## Target energy above the undeformed crystal of CuI (zinc blende): scan in shear strain ε_xy

Calculations with the unnamed code at the PBEsol level are used to find the shear strain ε_xy at which CuI (zinc blende) has an energy above the undeformed crystal of 2.3 meV/atom ± 0.2 meV/atom. Runs exist for +0.29, +0.57, +0.86, +1.14, +1.43, +1.71 and +2 % only. Other settings are not covered.

The first run, at +0.57 %, gives 0.3 meV/atom. The current value is too low. Since the energy rises as the crystal is deformed further, the next setting is +1.43 %, which gives 1.6 meV/atom. The last step moved in the right direction but not far enough. The next run, at +2 %, gives 3.2 meV/atom. The results at +1.43 % and +2 % enclose the target. A run at +1.71 %, between the two, gives 2.3 meV/atom. That lies within the tolerance, so no further runs are made.